I want to find the share of Sn replaced by Hf at which the volume per atom of SnC (wurtzite) reaches 14.573 Å³, within 0.040 Å³, using PBEsol calculations in CP2K 2026.2. The settings open to me are 0, 16.7, 50, 83.3 and 100 %, and nothing else.

Run 1 at 50 %: 16.118 Å³. The value is above the target. To find out which way to move, I ran 100 %, which gives 14.486 Å³. The results at 50 % and 100 % bracket the target. I ran 83.3 % between them and got 14.705 Å³. The search ends here. 14.573 Å³ lies between what 83.3 % and 100 % give, and there is nothing available between them. Both results are outside tolerance. Closest: 100 %, 14.486 Å³. Linear estimate for the target: about 93 %.